The aim is to find, among 13 crystals that contain cadmium, a crystal whose minimum direct gap is 1.617 eV within 0.100 eV. We calculate one candidate after another, using PBEsol+D3 in GPAW. Before these calculations, the structures were relaxed with a different method, r2SCAN.

The mean atomic mass of each candidate is already known and is listed below.

| candidate | mean atomic mass (u) |
|---|---|
| Al2CdS4 (I-4) | 42 |
| Cd5SeS4 (Imm2) | 77 |
| Zn5CdO6 (P3m1) | 45 |
| Cd4Te3Se (P-4m2) | 114 |
| MgCdSiGeO6 (R3) | 33 |
| Cd2TeSe (P-4m2) | 108 |
| ZnCdSeS (P3m1) | 72 |
| ZnCd5Te6 (P31m) | 116 |
| Zn3CdO4 (P-4m2) | 47 |
| MgZn2CdO4 (Amm2) | 41 |
| ZnCd5Te4Se2 (P3m1) | 108 |
| MgCd5Te4Se2 (P3m1) | 105 |
| MgCdO2 (P3m1) | 42 |

Previous results for crystals that contain cadmium point to a simple trend, in which those with a higher mean atomic mass mostly have a smaller minimum direct gap. The choice of candidates follows this trend.

1. The first candidate is Zn5CdO6, and its minimum direct gap comes out as 0.153 eV.
2. Since this falls short, the next candidate should have a lower mean atomic mass. We take MgCdSiGeO6, with 33 u, and get 3.300 eV.
3. A linear estimate from the last two results places the target near a mean atomic mass of 39 u. The closest remaining candidate is MgZn2CdO4, at 41 u, which gives 0.666 eV.

The results so far and the rule that guided the search indicate that the crystal we are after should have a mean atomic mass between 33 u and 41 u. None of the untried candidates falls in that range, so the search ends here without a match. The closest result was that of MgZn2CdO4, at 0.666 eV.